Calculations with MACE-MPA-0+D3(BJ) in MACE determine at which biaxial strain in the (0001) plane the mean nearest-neighbour distance of MoSeS (P-6m2) reaches 2.485 Å, to within 0.001 Å. The accessible settings are limited to -2, -1, 0, +1 and +2 %.

Starting at 0 %, the value is 2.472 Å. The value so far is too low. Since stretching a crystal usually moves its atoms apart, the next run uses +2 %, which gives 2.485 Å. At +2 %, the value of 2.485 Å meets the target of 2.485 Å. The search took two runs.